Determination of the strain along [111] under uniaxial stress at which EuOs4Sb12 (Im-3) attains a specified mean nearest-neighbour distance

Which strain along [111] under uniaxial stress gives EuOs4Sb12 (Im-3) a mean nearest-neighbour distance of 2.6984 Å, to a tolerance of 0.0010 Å? Runs with CHGNet 0.3.0 in the chgnet package settle the question. The settings open to calculation are restricted to 0, +1, +2 and +3 %.

Starting at 0 %, one obtains 2.7059 Å. At the extreme setting used first, the value was too high. This leaves only the settings on one side to be tried. The run at +2 % gives 2.7020 Å.

The straight line through the two most recent results meets the target at about +3.8 %. The nearest possible setting is +3 %, and it gives 2.6962 Å. The search ends without a setting within the tolerance. Neighbouring settings +2 % and +3 % give results on either side of 2.6984 Å. Of these, +3 % is closer, with 2.6962 Å. Interpolating linearly places the target at about +2.6 %.